# Selecting from crystals of space group P-3m1 by density

Which of 14 crystals of space group P-3m1 has a density of 2.7 g/cm³, within 0.4 g/cm³? The density is calculated with MACE-MPA-0 in MACE 0.3.16, one candidate at a time. The table gives the known mean atomic mass for every candidate.

```
candidate   mean atomic mass (u)
ScGa3O6                    35.01
Zr2HfSe6                   92.75
WMoC2                      75.95
Zr3HfN4                    63.52
LiTiS2                     29.73
CoCu5                      62.78
LaScO3                     46.37
La2YAl3O9                  39.44
RhRu                      101.99
Zr3HfMo2N6                 60.68
Ba3Ta2ZnO9                 65.55
Al3Pt2                     94.22
Nb4CS2N                    57.72
K3I2Cl                     67.76
```

Guide for crystals of space group P-3m1, from earlier results: a higher mean atomic mass mostly comes with a higher density.

RhRu is run first and yields 12.1 g/cm³. Too high. Next comes ScGa3O6, with a lower mean atomic mass of 35.01 u, giving 5.3 g/cm³. That is too high, so a crystal with a lower mean atomic mass is next: LiTiS2, at 29.73 u. It gives 3.1 g/cm³. This is the crystal the search was for, and no further candidate is checked.